Using CP2K 2026.2 with PBE, we go through 13 crystals of four elements, one at a time, to find a formation energy of -1.7544 eV/atom within 0.0900 eV/atom.

The candidates and their mean atomic mass, which is known in advance, are as follows.

```
candidate  structure  mean atomic mass (u)
ZrMoCN         P-3m1                  53.3
TiTaSn2O6     P4/mmm                  56.2
SrScGeH        P-6m2                  51.6
NaLi7HfO6         P1                  23.1
CdPbTeSe        P3m1                 131.5
KLiSnN2        P-4m2                  38.6
K3ScV2O8       P-3m1                  28.0
TaNbRhRu5       Pmm2                 110.3
VZn4AlO8        P2/m                  33.4
TaWMoP3           R3                  92.3
Cs2ZrWCl6      P-3m1                  75.4
ZrHfGe2O8      P-4m2                  45.2
Zr2HfTiO8      P-4m2                  44.7
```

We let earlier results for crystals of four elements guide the choice. In those, the ones with a higher mean atomic mass mostly have a higher formation energy. We start with ZrMoCN, whose formation energy comes out as -0.4607 eV/atom. With the result above the target, the next choice is NaLi7HfO6, which has a lower mean atomic mass of 23.1 u. Its result is -2.1618 eV/atom. A straight line through the last two results puts the target at a mean atomic mass of about 30.3 u. Of the crystals left, K3ScV2O8 comes nearest, at 28.0 u, and gives -2.5715 eV/atom. The rule of thumb does not hold for K3ScV2O8, whose result moved away from the target. Other factors besides the mean atomic mass matter, so we carry on. Since the result is below the target, we pick a crystal with a higher mean atomic mass, namely SrScGeH (51.6 u). It gives -0.5618 eV/atom. A linear estimate from the last two results points to a mean atomic mass near 37.6 u. Among those left, KLiSnN2 is closest with 38.6 u, and its result is -0.0005 eV/atom. The result for KLiSnN2 moved away from the target, against the rule of thumb, so the mean atomic mass is not all that counts. The search goes on. Since the result is above the target, we pick a crystal with a lower mean atomic mass, namely VZn4AlO8 (33.4 u). It gives -1.8157 eV/atom. That is a hit: VZn4AlO8 gives -1.8157 eV/atom, close enough to -1.7544 eV/atom, found after six runs.